Target: a band gap of 1.73 eV for K2TaNbO6 (R3m), within 0.01 eV. The biaxial strain in the (11-20) plane is varied. Runs use LDA in SIESTA. Runs are available only at -4.5, -3, -1.5 and 0 %.

At 0 %, the first run gives 1.69 eV. Since the first value was too low and came from an end setting, the search can only move one way. It moves to -1.5 %, which gives 1.72 eV. This is within the tolerance. The search ends.